# Finding the share of N replaced by C that gives ZrN (rock salt) the wanted lattice parameter a

We want the share of N replaced by C at which ZrN (rock salt) has a lattice parameter a of 4.6686 Å, give or take 0.0060 Å. I used PET-OMAD-S in UPET to find it. The settings available to me are 0, 25, 50, 75 and 100 %, and nothing in between.

I started at 50 %. That gives 4.6079 Å. That lies below the target. A second run at 75 % was needed to find the direction. It gives 4.6372 Å.

The change went the right way but fell short. Going on to 100 % gives 4.6685 Å. That is within the tolerance, so the search stops here.

I have put every run in the table below, in order.

```
share replaced (%)   a (Å)
50                  4.6079
75                  4.6372
100                 4.6685
```